Question: which strain along [010] under uniaxial stress gives La2Ti2O7 (Cmc2_1) a volume per atom of 12.47 Å³, to within 0.01 Å³? Runs with UPET 0.3.1 at the PET-OMat-S+D3(BJ) level settle it. We can run at -3.6, -2.4, -1.2 and 0 % and at no other setting.

The first run, at -3.6 %, gives 12.37 Å³. Because stretching a crystal usually gives it more volume, a result that is too low points to -2.4 %. That run gives 12.47 Å³. That is within tolerance, so no further run is needed. The search took two runs.